**Searching crystals of four elements for a given Young's modulus**

The question is which of 12 crystals of four elements has a Young's modulus of 93 GPa, within 10 GPa. To answer it, the Young's modulus is calculated with PET-OMAD-S in UPET, one candidate after the other.

For each candidate, the volume per atom is already available from earlier calculations.

| candidate | structure | volume per atom (Å³) |
|---|---|---|
| MgPbC2N4 | C2/m | 13.65 |
| Ta5NbC3N3 | Amm2 | 11.61 |
| Zn2AlCuS4 | I-42m | 18.63 |
| Sc4AlInN6 | C2/m | 10.94 |
| CdAg2SiSe4 | I-42m | 24.95 |
| TiTaNbAl5 | P4/mmm | 15.99 |
| TaW2CN2 | Amm2 | 10.39 |
| Hf4ZnGa6Ag | C2/m | 16.52 |
| Al5GaPN5 | P3m1 | 11.77 |
| AlGaIn2N4 | Pm | 13.17 |
| TaGaGeC | R3m | 16.80 |
| Sc2GaBiN4 | C2/m | 12.16 |

Earlier results for crystals of four elements show that those with a larger volume per atom mostly have a lower Young's modulus. This guides the choice of candidates.

1. We start with Hf4ZnGa6Ag, which gives 178 GPa.
2. The result lies above the target. The next candidate therefore has a larger volume per atom: Zn2AlCuS4, at 18.63 Å³, which gives 89 GPa.

This crystal is the one that was looked for, and the search ends here.